For SrZn2Ge2 (I4/mmm), we look for the strain along [100] under uniaxial stress that gives a volume per atom of 19.923 Å³ within 0.020 Å³. Each run is a calculation with PBEsol in the unnamed plane-wave code. Each run must use one of the following settings: -2, -1, 0, +1 and +2 %.

Starting at -2 %, the value comes out as 19.620 Å³. The value obtained so far is too low. Since stretching a crystal usually gives it more volume, the next run uses -1 %, which gives 19.719 Å³. According to a straight line through the last two points, the target lies at roughly +1.1 %. At +1 %, the nearest available setting, the value is 19.911 Å³. With this value the target of 19.923 Å³ is met within the tolerance, and the search is finished.